Our goal: tune the biaxial strain in the (0001) plane until the volume per atom of WS2 (P6_3/mmc) comes to 17.46 Å³, to within 0.06 Å³. Each run is a GFN1-xTB calculation done in tblite. Keep in mind that runs are possible only at -1.5, 0, +1.5 and +3 %, and at no other setting.

We begin at +3 %, which gives 17.91 Å³.

The value so far is too high. We know that stretching a crystal usually gives it more volume, so the next setting should be on the side this points to. That is +1.5 %, and it gives 17.50 Å³.

This result is close enough to the target of 17.46 Å³, which ends the search.